# Adjusting share of Cd replaced by Co to reach a target Young's modulus for CdO (rock salt)

Which share of Cd replaced by Co gives CdO (rock salt) a Young's modulus of 104.2 GPa, within 4.0 GPa? Each run is a PBEsol calculation in VASP 6.6.1. Calculations can be done at 0, 25, 50 and 75 % only.

Starting at 75 %, the result is 53.0 GPa. The first run used a setting at one end of the available range, and its value came out too low. Only settings on one side remain, so the next run uses 25 %. It gives 120.2 GPa.

Between 25 % and 75 % the result crosses the target. Trying 50 %: 106.5 GPa. This meets the target within the tolerance, and no further runs are needed.